The aim is to find the biaxial strain in the (0001) plane at which AlN (wurtzite) reaches a density of 3.172 g/cm³, to within 0.005 g/cm³. We use SevenNet-l3i5 calculations, run in SevenNet. The settings we can compute are limited to -0.75, 0, +0.75 and +1.5 %.

We start at 0 %, which gives 3.202 g/cm³.

With the value too high at this point, the physics helps: stretching a crystal usually lowers its density. Following that, the next setting is +0.75 %, which gave 3.170 g/cm³. That is within the tolerance, so the search stops here.